Calculations with PET-OMat-S in UPET serve to establish the strain along [001] under uniaxial stress at which Ta2O5 (C2/m) attains a density of 5.60 g/cm³, within 0.01 g/cm³. The available runs are restricted to the settings 0, +0.8, +1.6 and +2.4 %.

At 0 %, the first run yields 5.63 g/cm³. The last value was too high. Because stretching a crystal usually lowers its density, the search continued at +1.6 %, where the value is 5.57 g/cm³.

Drawing a straight line through the two most recent results gives about +0.80 % for the target. The run at +0.8 %, the nearest available setting, gives 5.60 g/cm³. The value is within the tolerance of the target, so the search stops here, after three runs in total.